Among 15 films with (110) faces that contain oxygen, one with an ionisation energy of 5.3 eV is sought. The tolerance is 0.1 eV. Candidates are calculated one after another with PBEsol in VASP 6.6.1.

For each candidate, the band gap is already known from previous calculations. The table collects these values.

```
candidate       crystal structure                     film  band gap (eV)
MgVO3(110)                   Cmcm                    9.3 Å           0.45
Sc2Si2O7(110)                C2/m                   10.1 Å           4.22
V2Zn2O7(110)                 C2/m                   10.1 Å           2.27
Si2N2O(110)                Cmc2_1                   18.8 Å           3.77
Lu2Si2O7(110)                C2/m                   15.9 Å           4.06
MgZn2CuO4(110)                  –   8 Å, Mg at the surface           0.51
NaAgO(110)                 I4/mmm                    6.6 Å           1.55
Mg5Zn2O7(110)                   –  10 Å, Zn at the surface           1.22
Li2SiO3(110)               Cmc2_1                   14.0 Å           4.39
Sr2SnO4(110)                 Cmce                   13.0 Å           2.38
Zr3W2O10(110)                   –    7 Å, W at the surface           0.30
La2YCu3O6(110)               C2/m                    7.2 Å           2.31
CdO(110)              zinc blende                    3.6 Å           1.03
SiO2(110)                  rutile                   11.8 Å           3.89
LuNbO4(110)              I4_1/amd                   10.1 Å           3.72
```

Among films with (110) faces that contain oxygen, a larger band gap mostly goes with a higher ionisation energy. The search uses this to pick candidates.

The first run is for LuNbO4(110). It gives 7.4 eV. Too high a value calls for a smaller band gap. The next candidate is NaAgO(110), at 1.55 eV. The result is 4.0 eV. A linear estimate from the last two results gives a band gap of about 2.38 eV. The closest remaining candidate is Sr2SnO4(110), with 2.38 eV. Its result is 5.3 eV. This value is close enough to the target. No further crystal is checked.